# Which pressure gives TaPtSe4 (P2/m) the right mean nearest-neighbour distance

At which pressure does TaPtSe4 (P2/m) reach a mean nearest-neighbour distance of 2.542 Å, within 0.001 Å? We answer that by running r2SCAN+rVV10 calculations in VASP 6.6.1. The runs are limited to 0, 1, 2 and 3 GPa, with nothing in between.

At 0 GPa, the result is 2.551 Å. We know that pressure usually brings the atoms closer together. With the current value too high, the sensible next step is 2 GPa, and that gives 2.542 Å. That lands inside the tolerance around the target of 2.542 Å, so we stop.